It is to be found which of 14 films with (110) faces reaches a band gap of 4.28 eV to within 0.20 eV. For this, r2SCAN+rVV10 calculations in the unnamed code are run on one candidate at a time. Values of mean nearest-neighbour distance from earlier calculations are given below for each candidate.

| candidate | crystal structure | film | mean nearest-neighbour distance (Å) |
|---|---|---|---|
| TiFe2Si(110) | Heusler | 8.0 Å | 2.392 |
| NiSn(110) | Pnma | 9.6 Å | 2.497 |
| YPO4(110) | I4_1/amd | 9.7 Å | 1.665 |
| Cs3AlF6(110) | Fm-3m | 6.5 Å | 2.130 |
| InAgS2(110) | Pna2_1 | 10.6 Å | 2.419 |
| Y2Si2O7(110) | C2/m | 5.4 Å | 1.728 |
| MgZnTe2(110) | I-42d | 15.5 Å | 2.651 |
| TiO2(110) | rutile | 6.4 Å | 1.846 |
| NaGe2N3(110) | Cmc2_1 | 15.1 Å | 1.896 |
| HfO2(110) | P4_2/mnm | 13.8 Å | 2.009 |
| LuVO4(110) | I4_1/amd | 10.0 Å | 1.788 |
| TiNiGe(110) | half-Heusler | 11.9 Å | 2.380 |
| PbS(110) | rock salt | 14.6 Å | 2.855 |
| ScInN2(110) | P4/mmm | 4.5 Å | 2.192 |

In choosing candidates, use is made of earlier results for films with (110) faces, in which a smaller band gap was mostly found where the mean nearest-neighbour distance was larger.

A first calculation was made for InAgS2(110), giving 1.13 eV. The value is too low. The search moves to a smaller mean nearest-neighbour distance. For TiO2(110), with 1.846 Å, the result is 2.82 eV. Since the result was too low, YPO4(110) was chosen next for its smaller mean nearest-neighbour distance of 1.665 Å. A value of 5.38 eV was obtained. Drawing a straight line through the last two results gives a mean nearest-neighbour distance of about 1.743 Å for the target. Among those left, Y2Si2O7(110) (1.728 Å) is nearest, and it yielded 4.27 eV. This crystal is therefore taken to be the one sought, and the search is concluded after four runs.